The objective is to find, among 13 crystals of three elements, a crystal whose maximum zone-centre phonon frequency without LO shift is 591 cm⁻¹ within 20 cm⁻¹. Each candidate is calculated separately with SevenNet-0 in SevenNet 0.13.0. The table below lists the known mean atomic mass for each candidate.

<table>
<tr><th>candidate</th><th>mean atomic mass (u)</th></tr>
<tr><td>NiCu3Pt2 (Cm)</td><td>107</td></tr>
<tr><td>Mn3CdGe2 (P6/mmm)</td><td>70</td></tr>
<tr><td>AlCuO2 (I-42d)</td><td>31</td></tr>
<tr><td>ZrHfN2 (C2)</td><td>74</td></tr>
<tr><td>Mg3ZnSe4 (Cmmm)</td><td>57</td></tr>
<tr><td>Co3NiCu2 (C2/m)</td><td>60</td></tr>
<tr><td>ZrNiO3 (R-3)</td><td>40</td></tr>
<tr><td>GaIn3N4 (P3m1)</td><td>59</td></tr>
<tr><td>Ca3In2P4 (Pnnm)</td><td>53</td></tr>
<tr><td>ScInSe2 (R3m)</td><td>79</td></tr>
<tr><td>Ca2SO (P4/mmm)</td><td>32</td></tr>
<tr><td>MgPtO2 (R-3m)</td><td>63</td></tr>
<tr><td>ZrMo3N4 (P-3m1)</td><td>54</td></tr>
</table>

For crystals of three elements, earlier results indicate that the maximum zone-centre phonon frequency without LO shift is mostly lower where the mean atomic mass is higher. This trend is used to select the next candidate. A first calculation, for ZrHfN2, gives 499 cm⁻¹. The result lies below the target, so MgPtO2 is taken next because of its lower mean atomic mass of 63 u. It gives 581 cm⁻¹. This crystal meets the target of 591 cm⁻¹ within the tolerance and is the one sought.